This memo describes a search for the biaxial strain in the (010) plane at which LaLuTaNbO8 (P2) has a strain normal to the plane of −1.08 %, with a tolerance of 0.30 %. The calculations use MACE-MPA-0 in MACE. Only the following settings can be evaluated: -2, -1, +1 and +2 %.

A first calculation at −1 % yields 1.23 %. At this stage the result is too high. It is known that a crystal that is stretched in a plane usually gets thinner across it. The search therefore moves to +2 %, where the value is −2.56 %. Drawing a straight line through the two most recent results gives an estimate of about +0.8 %. At +1 %, the nearest setting available, the value is −1.25 %. This meets the target: at +1 %, the value is −1.25 %. In total, three runs were required.